Pressure as a means of setting the lattice parameter a of LiF (rock salt)

Using VASP 6.6.1 with rSCAN, we determine the pressure at which the lattice parameter a of LiF (rock salt) comes to 3.890 Å, allowing a tolerance of 0.007 Å. Runs are limited to 0, 2.5, 5, 7.5 and 10 GPa, and no intermediate settings are available.

At 0 GPa, the starting point, the result is 3.964 Å. Physically, pressure usually shortens the lattice parameters. As the value so far is too high, the next run was made with 5 GPa, which yields 3.893 Å. With this, the target of 3.890 Å is met within the tolerance, and the search stops here.